At which biaxial strain in the (11-20) plane does the minimum direct gap of Y2Sc2InN5 (R3m) come to 1.087 eV, within 0.007 eV? Calculations with AM05, carried out in SIESTA 5.4.2, are used to answer this. Runs are possible at -4.5, -3, -1.5 and 0 %, and at no intermediate or other setting.

The search begins at 0 %, where the result is 1.141 eV.

The first run, at the extreme setting, gave a value that was too high, which leaves only one direction open. The run at −1.5 % comes next and yields 1.104 eV.

Since the last step went the right way but fell short, the next run is at −4.5 %. It yields 1.031 eV.

The target falls between the values obtained at −4.5 % and at −1.5 %. A run at −3 %, between these settings, gives 1.067 eV.

Since −3 % and −1.5 % are adjacent settings whose results enclose the target of 1.087 eV, and neither lies within the tolerance, no suitable setting exists. The best available is −1.5 %, giving 1.104 eV. A linear estimate between the two results puts the target at about −2.2 %.